For Ni2Pt2Si3Ge (Pm), the density should be 9.83 g/cm³, within 0.01 g/cm³. Which biaxial strain in the (010) plane gives this? PET-OMat-S calculations in UPET 0.3.1 are used to find out. Runs are possible only at -2.4, -1.6, -0.8 and 0 %.

At −0.8 %, the first run gives 9.75 g/cm³. The current value is too low. Physics tells us that stretching a crystal usually lowers its density. This points to −1.6 %, which gives 9.79 g/cm³. A linear estimate from the last two runs gives about −2.40 %. The closest setting we can use is −2.4 %. The result is 9.84 g/cm³. The result is close enough to 9.83 g/cm³. The search ends after three runs.

For reference, the table below shows each run in turn.

```
strain (%),density (g/cm³)
-0.8,9.75
-1.6,9.79
-2.4,9.84
```